This search covers 12 crystals of space group R-3m. The target mean nearest-neighbour distance is 2.705 Å, with a tolerance of 0.020 Å. One candidate at a time is calculated with r2SCAN+D3(BJ), using VASP 6.6.1.

For every candidate, the mean atomic mass is known beforehand. The following table gives it.

```
candidate  mean atomic mass (u)
CsNaF2                     48.5
KNaF2                      25.0
La2Te2S                   113.0
In2Se3                     93.3
MgGeSb2                    85.1
As2Te2Se                   96.8
La2GeCl2                   84.3
GaTe                       98.7
Bi2TeS2                   121.9
Bi2Te2Se                  150.4
HfTe2                     144.6
ScCl                       40.2
```

For crystals of space group R-3m, earlier results link mean atomic mass and mean nearest-neighbour distance. When the mean atomic mass is higher, the mean nearest-neighbour distance is mostly larger as well. This guides the search.

The first crystal tried is Bi2Te2Se. The result is 3.052 Å. This result is too high. A crystal with a lower mean atomic mass is tried next. That is In2Se3, with a mean atomic mass of 93.3 u. It gives 2.704 Å. This is within the tolerance of the target. This crystal is the one we were looking for.